# Progress report: searching gallium-doped crystals for a chosen change in volume per atom

Among 12 gallium-doped crystals, we want one with a change in volume per atom of 4.380 %, accepting a deviation of up to 0.100 %. The candidates are run one by one with MACE-MPA-0+D3(BJ) in MACE 0.3.16. We start from the distance to the site's neighbours of each candidate, which earlier calculations provide:

| candidate | crystal structure | defect | mean distance to neighbours (Å) |
|---|---|---|---|
| Al2O3 | R-3c | Ga-doped, cell of 40 atoms | 1.99 |
| Mg2SiSnN4 | C2 | Ga-doped, cell of 32 atoms | 1.95 |
| NaCdSb | Pnma | Ga-doped, cell of 24 atoms | 2.80 |
| GeO2 | C2 | Ga-doped, cell of 24 atoms | 1.84 |
| ZnHgTeS | Pmm2 | Ga-doped, cell of 32 atoms | 2.52 |
| MgZn7O8 | Amm2 | Ga-doped, cell of 32 atoms | 1.89 |
| Hg5Te2Se2S | Cm | Ga-doped, cell of 30 atoms | 2.53 |
| TiSnSe4 | P3m1 | Ga-doped, cell of 24 atoms | 2.66 |
| Al7Sb3As4 | R3m | Ga-doped, cell of 42 atoms | 2.50 |
| MgCdTe2 | R3m | Ga-doped, cell of 28 atoms | 2.68 |
| Zn4SeS3 | P-43m | Ga-doped, cell of 32 atoms | 2.34 |
| Mg2Zn2SiGeS8 | C2/m | Ga-doped, cell of 56 atoms | 2.46 |

Among gallium-doped crystals, a larger distance to the site's neighbours has mostly gone together with a smaller change in volume per atom in earlier results. That trend helps decide which candidate to try next. We started with Ga-doped Mg2Zn2SiGeS8, which gives 0.015 %. This falls short of the target. A candidate with a smaller distance to the site's neighbours is needed, and Ga-doped GeO2, with a distance to the site's neighbours of 1.84 Å, gives 4.444 %. We stop with Ga-doped GeO2, whose result of 4.444 % is close enough to 4.380 %. It took two runs.